The aim is to find the pressure at which AlGa3As2N2 (P3m1) has a volume per atom of 16.85 Å³, within 0.08 Å³. The volume per atom is calculated with PBE in CP2K. Calculations are available only at 0, 2.5, 5, 7.5 and 10 GPa.

A first calculation at 0 GPa gives 17.38 Å³. The value so far is too high. Since pressure lowers the volume per atom, the next setting is 5 GPa, which gives 16.49 Å³. A straight line through the last two runs reaches the target at about 3.0 GPa. The nearest available setting is 2.5 GPa, which gives 16.90 Å³. The target value 16.85 Å³ is reached within the tolerance, which ends the search.

The complete sequence of runs described above is given in the following table.

```
pressure (GPa)  volume per atom (Å³)
0                              17.38
5                              16.49
2.5                            16.90
```